At which biaxial strain in the (0001) plane does the minimum direct gap of HfSiC2 (P3m1) reach 1.63 eV, within 0.03 eV? I answer this question with revPBE calculations in GPAW 26.7.0. The settings at which I am able to carry out runs are -1.6, -0.8, 0, +0.8 and +1.6 %.

The first run, at 0 %, gives 1.35 eV. That is too low, and a single run does not tell me which way to go, so I make a second run at +1.6 %. It gives 1.65 eV. The result is close enough to the target, so I end the search after two runs. If I interpolate between the runs, the value of exactly 1.63 eV lies at about +1.493 %.